### Shear strain between [1-100] and [0001] as a means of adjusting the band gap of ZnS (wurtzite)

The aim was to find the shear strain between [1-100] and [0001] that brings the band gap of ZnS (wurtzite) to 2.756 eV, within 0.006 eV. The calculations used r2SCAN in the unnamed plane-wave code. No setting other than 0, +2.25, +4.5 and +6.75 % is accessible to the calculations.

We started at 0 % and obtained 2.778 eV. The search began at an extreme setting. That run gave a value above the target. All remaining candidates therefore lie on one side. The next run, at +4.5 %, gives 2.706 eV. A straight line through the last two runs reaches the target at about +1.4 %. The nearest available setting is +2.25 %, which gave 2.754 eV. This meets the tolerance. In total, the search required three runs.

The runs described in this section are listed below in the order of execution.

```
strain (%)  band gap (eV)
0                   2.778
4.5                 2.706
2.25                2.754
```